Searching among crystals that contain nitrogen for a wanted bulk modulus

In this part I wanted to find out which of 13 crystals that contain nitrogen has a bulk modulus of 194 GPa, within 6 GPa. I calculated the bulk modulus for one candidate at a time with PET-OMat-S+D3(BJ) in UPET.

I started from earlier calculations of the volume per atom, which I collected for all candidates in this table:

| candidate | structure | volume per atom (Å³) |
|---|---|---|
| AlGaInN3 | Cm | 12.4 |
| Sc2AlIn2N5 | Cm | 11.2 |
| Al2Ga9InN12 | P31m | 11.6 |
| ScAl2Ga2N5 | P1 | 9.4 |
| GaN | wurtzite | 11.5 |
| MgGeN2 | P3m1 | 12.0 |
| YAlInN3 | C2/m | 11.7 |
| Zr2TiZn3N6 | P31m | 11.7 |
| Y2ScInN4 | R3m | 13.1 |
| ScAlIn2N4 | P2/m | 11.3 |
| Sn3N4 | I-43d | 14.8 |
| AlB5As3N3 | C2 | 16.3 |
| LaNbN2Cl2 | R3m | 18.9 |

For crystals that contain nitrogen, earlier results suggest that the bulk modulus is mostly lower when the volume per atom is larger. I used this rule to pick candidates.

I started with AlGaInN3, which gave 163 GPa.

The value was too low. I therefore picked Sc2AlIn2N5, with a smaller volume per atom of 11.2 Å³, and got 196 GPa.

So this is the crystal I was searching for, and I stopped at this point.